This entry determines, by PBE calculations in VASP, the share of O replaced by S at which HfSnO4 (P-42_1m) attains a volume per atom of 23.57 Å³ within 0.50 Å³. I can only run calculations at the following settings: 0, 25, 62.5, 75 and 100 %.

The run at 0 % comes first and gives 12.69 Å³. The first run used a setting at one end of the available range, and its result was too low. Only the settings on one side of it are left, so I run 62.5 % next. It gives 19.81 Å³.

Drawing a straight line through the two latest results, I expect the target at roughly 96 %. The nearest setting I can use is 100 %. It gives 23.46 Å³. This is within the tolerance, so I stop here.